The target is a volume per atom of 20.35 Å³ for GaAlP2 (P3m1), with a tolerance of 0.08 Å³. We vary the pressure and calculate each setting with PET-OMAD-S in UPET 0.3.1. The choice is limited to 0, 2, 4, 6 and 8 GPa. Runs at other settings are not possible.

At 2 GPa, the first calculation gives 19.82 Å³. The result so far is too low, and pressure lowers the volume per atom. On that basis the search continues with 0 GPa, which returns 20.30 Å³. This is within the tolerance, so the search ends here.